The aim is to find the biaxial strain in the (110) plane at which K2AgF4 (I4/mmm) has an in-plane stress of 0.378 GPa within 0.070 GPa, using r2SCAN calculations in VASP. Runs are available only at -1.5, -0.75, +0.75 and +1.5 %.

The search starts at +1.5 %, where the value is 0.739 GPa.

The result so far is too high. Since more stretching needs more tensile stress, the next run uses -0.75 %, which gives -0.379 GPa.

The last two results, joined by a straight line, point to about +0.77 %. We run the nearest available setting, +0.75 %, and obtain 0.373 GPa.

The search is complete after three runs, since this value is within the tolerance.

For reference, the runs are listed below in the order performed.

```
strain (%)  in-plane stress (GPa)
1.5                         0.739
-0.75                      -0.379
0.75                        0.373
```